Search over biaxial strain in the (110) plane for the target density of GaSb (zinc blende)

This entry tracks a search for the biaxial strain in the (110) plane that brings the density of GaSb (zinc blende) to 5.180 g/cm³, within 0.009 g/cm³, using PBE calculations in VASP 6.6.1. Calculations are available only at the following settings: -0.75, 0, +0.75 and +1.5 %.

The first run, at 0 %, gives 5.300 g/cm³.
The value so far is too high. Since stretching a crystal usually lowers its density, the next setting to try is +0.75 %, which gives 5.243 g/cm³.
A straight line through the last two runs reaches the target at about +1.58 %. The nearest available setting is +1.5 %, which gives 5.183 g/cm³.
That meets the target within the tolerance, which ends the search after three runs.

All runs mentioned so far are collected in the following table, in the order they were carried out.

```
strain (%),density (g/cm³)
0,5.300
0.75,5.243
1.5,5.183
```